### The biaxial strain in the (0001) plane at which Zr2Hf2C3N (R-3m) attains a chosen volume per atom

We next determine the biaxial strain in the (0001) plane that gives Zr2Hf2C3N (R-3m) a volume per atom of 12.77 Å³, within 0.04 Å³, through a series of PET-OMat-S calculations in UPET. Runs are available at -2.4, -1.2, 0, +1.2 and +2.4 % and at no other settings.

Beginning at 0 %, we find 12.58 Å³. The value so far is too low. Since stretching a crystal usually gives it more volume, the next run moved to +1.2 %, which gave 12.79 Å³. That result lies within the tolerance, and no further runs were needed. The search took two runs in total.